For ZnGeO3 (R3c), the strain along [11-20] under uniaxial stress giving a volume per atom of 9.302 Å³ (within 0.007 Å³) is determined by a series of LDA runs in CP2K. Calculations are available for -2, -1, 0, +1 and +2 % only.

Starting at 0 %, a value of 9.267 Å³ is obtained. It is known that stretching a crystal usually gives it more volume. As the current value is too low, +1 % is run next and gives 9.306 Å³. The target is thus met within the tolerance after two runs.